Control of the mean nearest-neighbour distance of GeBiSb3Te7 (P3m1) by the biaxial strain in the (11-20) plane

The aim is to find the biaxial strain in the (11-20) plane that brings the mean nearest-neighbour distance of GeBiSb3Te7 (P3m1) to 2.974 Å within 0.007 Å. We calculate this with rev-vdW-DF2 in VASP. We compute this quantity only at -4.5, -3, -1.5 and 0 %.

The first run, at 0 %, gives 3.044 Å.
With the current value too high, we turn to -1.5 %, because stretching a crystal usually moves its atoms apart. This run yields 3.017 Å.
The straight line through the two most recent points crosses the target at roughly -3.9 %. Running at -4.5 %, as close as the settings allow, gives 2.953 Å.
Drawing a straight line through the two latest results places the target at about -3.5 %. At the nearest setting, -3 %, we find 2.986 Å.
Between -4.5 % and -3 %, two adjacent settings, the result passes through the target of 2.974 Å without either run landing within the tolerance. The better of the two is -3 %, at 2.986 Å. A linear estimate puts the crossing at roughly -3.5 %.